The question is at which strain along [0001] under uniaxial stress the volume per atom of Ti3Al (P6_3/mmc) reaches 16.451 Å³, within 0.006 Å³. This can be answered with calculations using r2SCAN+rVV10 in VASP. Runs can be set up at -0.5, 0, +0.5 and +1 %, but not at any setting other than these.

The first run, at -0.5 %, gives 16.411 Å³. Here it helps to recall that stretching a crystal usually gives it more volume. The value is currently too low, so the next run uses +0.5 % and gives 16.492 Å³.

A straight line through the last two runs reaches the target at about -0.01 %. The nearest available setting is 0 %, which gives 16.452 Å³. This result is close enough to 16.451 Å³, and the search ends after three runs.

Below is a summary of the runs discussed so far, listed in the order they were done.

| strain (%) | volume per atom (Å³) |
|---|---|
| -0.5 | 16.411 |
| 0.5 | 16.492 |
| 0 | 16.452 |